A search among crystals that contain magnesium for a chosen formation energy

The task: among 14 crystals that contain magnesium, find one with a formation energy of −2.2855 eV/atom, within 0.0600 eV/atom. Each candidate is calculated in turn with r2SCAN in VASP 6.6.1.

We already have the mean atomic mass for all candidates:

\begin{tabular}{lr}
\hline
candidate & mean atomic mass (u) \\
\hline
MgZn3O4 (Amm2) & 35.56 \\
Y2MgAg2Sn (P3m1) & 89.43 \\
MgCu2S2 (I4/mmm) & 43.10 \\
MgZnO2 (P-3m1) & 30.42 \\
MgZnCd2O4 (P3m1) & 47.31 \\
MgNb2S4 (Pnnm) & 48.34 \\
MgZn3O4 (Pm-3m) & 35.56 \\
Mg3ZnCd4Te5Se3 (Pm) & 91.43 \\
Mg2ZnCdO4 (P4/mmm) & 36.30 \\
CaMg2BiN (P4/mmm) & 62.34 \\
YMgGe (P6\_3/mmc) & 61.95 \\
Mg2Ag4GeSnSe8 (C2) & 81.45 \\
Y2Mg3Sb4 (P-43m) & 81.97 \\
MgAg2SnSe4 (I-42m) & 84.33 \\
\hline
\end{tabular}

Among crystals that contain magnesium, a higher mean atomic mass mostly goes with a higher formation energy. Earlier results show this. We use it to pick the next candidate.

1. We start with Y2Mg3Sb4. The result is −0.6755 eV/atom.
2. Too high. We move to a lower mean atomic mass and pick MgZnO2 (30.42 u). The result is −2.2980 eV/atom.

This is within the tolerance. It is the crystal we were looking for.